Screening crystals of space group C2/m by effective electron mass

We look for the crystal among 9 crystals of space group C2/m whose effective electron mass is 0.48 mₑ, within 0.01 mₑ, and calculate the effective electron mass of one candidate at a time with MS2 in VASP 6.6.1. The structures we use had previously been relaxed with a different method, r2SCAN. The following table reports the band gap of each candidate as known from earlier calculations.

| candidate | band gap (eV) |
|---|---|
| YScGaN3 | 0.930 |
| Y2Ge2O7 | 4.385 |
| YScInN3 | 1.172 |
| Y2Si2O7 | 5.166 |
| ZrHf2GeO8 | 2.695 |
| AgSbS3 | 1.065 |
| YScAlN3 | 0.602 |
| Y2Hf2O7 | 4.624 |
| AgPS3 | 1.722 |

For crystals of space group C2/m, earlier results link a larger band gap to a larger effective electron mass in most cases, and the search relies on this link. A calculation for Y2Ge2O7, the first candidate, yields 0.44 mₑ. That is too low, so the next candidate has a larger band gap: Y2Hf2O7, at 4.624 eV. It gives 0.48 mₑ. The search therefore ends with this crystal, after two runs.